### Memo: refractive index requirement and candidate selection among crystals that contain tellurium

This memo reports a search among 14 crystals that contain tellurium for one with a refractive index of 2.567, to within 0.050. Candidates are calculated one after another with r2SCAN+D4 using the unnamed plane-wave code.

For each candidate, the band gap is already known from earlier calculations:

| candidate | structure | band gap (eV) |
|---|---|---|
| Mg2TeSe | P4/mmm | 1.323 |
| MgCdTe2 | Pmc2_1 | 2.107 |
| MgZnAlCuTe4 | I-4 | 1.917 |
| AlAgSiTe4 | I-4 | 1.439 |
| MgZnCd2Te4 | Pm | 1.627 |
| AlGaTe5 | I-4 | 1.485 |
| Al2TeS2 | I4_1md | 3.113 |
| Zn2AlCuTe4 | I-42m | 1.708 |
| ZnCdTe2 | Pmc2_1 | 1.449 |
| AlGaTeS2 | Cc | 2.406 |
| TeH3C4 | P2_1/c | 2.137 |
| In2Te5 | I4/m | 1.258 |
| La4TeSO4 | Cmmm | 2.808 |
| AlAgSiTe2Se2 | C2 | 1.979 |

As earlier results for crystals that contain tellurium show, a larger band gap usually means a lower refractive index. Candidates are chosen with this in mind.

1. First up is Al2TeS2, at 2.273.
2. Next, La4TeSO4, picked for its smaller band gap of 2.808 eV because the last value was too low. It returns 2.381.
3. A straight line through the last two results puts the target at a band gap of about 2.283 eV. Of the remaining candidates, AlGaTeS2 comes nearest (2.406 eV), and it gives 2.367.
4. AlGaTeS2 goes against the rule of thumb, showing that band gap does not fully determine the result. Further candidates follow. Since the result falls short, TeH3C4 is chosen for its smaller band gap of 2.137 eV. Result: 1.967.
5. Contrary to the trend, TeH3C4 moves the result away from the target. The search proceeds with band gap as a rough guide only. Next, Mg2TeSe, picked for its smaller band gap of 1.323 eV because the last value was too low. It returns 2.575.

Since this crystal fits, the search stops after five runs.